**Step by step: screening crystals that contain bismuth for their band gap**

Our question: among 12 crystals that contain bismuth, which one has a band gap of 1.71 eV, to within 0.10 eV? Each candidate is calculated separately with G0W0@PBE in VASP. The geometry of each crystal comes from an earlier relaxation with PBE, a separate method.

Before starting, it helps to list what we already know: the mean atomic mass of every candidate.

| candidate | structure | mean atomic mass (u) |
|---|---|---|
| Na2Bi2TeS3 | Cm | 86 |
| ScBiO3 | R3c | 60 |
| Bi2Sb2Te3Se3 | Pm | 128 |
| VBi2AsO8 | I-4 | 56 |
| LiBiO2 | R-3m | 62 |
| ScNiBi | half-Heusler | 104 |
| ScGa2BiO6 | R3 | 49 |
| Li2BiAsO6 | R3 | 39 |
| LiBiSe2 | P4mm | 93 |
| BiF3 | Fm-3m | 66 |
| Zr4Co4BiSb3 | P-43m | 98 |
| NaBiSeS | R3m | 86 |

A useful pattern from earlier results: among crystals that contain bismuth, a higher mean atomic mass mostly comes with a smaller band gap. We will use this as a guide. The first candidate is ScNiBi, and its band gap comes out as 0.49 eV. Since the value falls short, we look for a lower mean atomic mass. Na2Bi2TeS3 has 86 u, and its result is 1.71 eV. This crystal matches the target closely enough, and the search is complete.